TiCrN2 (R-3m), lattice parameter a. Want 2.9391 Å, within 0.0010 Å. Will scan pressure. MACE-MPA-0 calculations in MACE. The available settings are 0, 1.5, 3, 4.5 and 6 GPa. Nothing in between can be run.

Initial setting 0 GPa. Got 2.9665 Å. 3 GPa is next, because pressure usually shortens the lattice parameters and the value so far is too high. It gives 2.9523 Å. From a straight line through the last two results: about 5.8 GPa. Nearest setting, 6 GPa, gives 2.9392 Å. This is within the tolerance of the target. The search ends.